**Tuning the density of KGdIr2Se6 (P4/mmm) by biaxial strain in the (001) plane**

The aim is the biaxial strain in the (001) plane that brings the density of KGdIr2Se6 (P4/mmm) to 7.364 g/cm³ within 0.020 g/cm³. The calculations use PBE in the unnamed code. Calculations are available only at -1.2, 0, +1.2 and +2.4 %.

The calculation at 0 %, the starting point, gives 7.316 g/cm³. The value so far is too low. Since stretching a crystal usually lowers its density, the next run used -1.2 %, which gave 7.407 g/cm³. Between -1.2 % and 0 %, two adjacent settings, the result passes through 7.364 g/cm³ without either run falling within the tolerance. The search thus ends without a match. The nearest result, 7.407 g/cm³, belongs to -1.2 %, and interpolation places the target at about -0.6 %.